**Crystals with the hcp structure screened for a target product of resistivity and mean free path**

Which of 8 crystals with the hcp structure has a product of resistivity and mean free path of 5.65 ×10⁻¹⁶ Ω m², within 0.60 ×10⁻¹⁶ Ω m²? To answer this, the product of resistivity and mean free path is calculated with PBEsol in VASP for one candidate after another.

For each candidate, the volume per atom has been calculated before. These values are collected in the table below.

| candidate | volume per atom (Å³) |
|---|---|
| Ti | 16.7 |
| Lu | 27.9 |
| Os | 13.9 |
| K | 71.0 |
| Sn | 26.3 |
| Pb | 29.9 |
| Ca | 40.8 |
| Co | 10.3 |

For crystals with the hcp structure, earlier results indicate that the product of resistivity and mean free path is mostly larger where the volume per atom is larger. The choice of candidates follows this trend.

We start with Pb, which gives 8.40 ×10⁻¹⁶ Ω m².

That is too high. A candidate with a smaller volume per atom is needed, so Sn (26.3 Å³) comes next and gives 6.80 ×10⁻¹⁶ Ω m².

The result is above the target. We therefore move to a crystal with a smaller volume per atom, namely Ti (16.7 Å³), which gives 11.36 ×10⁻¹⁶ Ω m².

With Ti, the value moved away from the target despite the rule of thumb, so the volume per atom is not the whole story. The search carries on from here. Since the value is too high, the next choice is Co, with a smaller volume per atom of 10.3 Å³. The result is 6.03 ×10⁻¹⁶ Ω m².

This crystal meets the requirement, and the search ends here.